### Search for a target band gap among crystals of space group I-4m2

Which of 10 crystals of space group I-4m2 has a band gap of 1.91 eV, to within 0.10 eV? The band gap is obtained candidate by candidate from HSE06 calculations in VASP 6.6.1. The calculations start from structures that had already been relaxed with PBE. The following table gives the known mean atomic mass of every candidate.

\begin{tabular}{lr}
\hline
candidate & mean atomic mass (u) \\
\hline
CdPb4Se5 & 134 \\
MgCd4TeS4 & 73 \\
Cd5TeSe4 & 101 \\
YNbSi2O8 & 30 \\
ScSnSe2I & 90 \\
ScTaO4 & 48 \\
Cd3SeS2 & 80 \\
ZrSiO4 & 31 \\
AlIn2P3 & 58 \\
Cd5Te2S3 & 91 \\
\hline
\end{tabular}

The choice of candidates rests on a trend seen in earlier results for crystals of space group I-4m2, where a higher mean atomic mass mostly comes with a smaller band gap.

1. The first candidate is ScTaO4, with a band gap of 4.11 eV.
2. As the result exceeds the target, the next candidate has a higher mean atomic mass. This is Cd5TeSe4, at 101 u, which gives 1.25 eV.
3. A straight line through the last two results places the target at a mean atomic mass of about 89 u. Of the remaining candidates, ScSnSe2I comes closest (90 u) and gives 1.07 eV.
4. The calculation for ScSnSe2I contradicts the rule of thumb, moving the result away from the target. Other factors besides the mean atomic mass play a role, and the search continues. A result below the target calls for a crystal with a lower mean atomic mass. The next candidate, MgCd4TeS4 (73 u), gives 1.48 eV.
5. By a linear estimate, the target corresponds to a mean atomic mass of about 55 u. AlIn2P3, whose mean atomic mass of 58 u is nearest among the remaining candidates, yields 1.97 eV.

This crystal is therefore the one sought, and the search ends.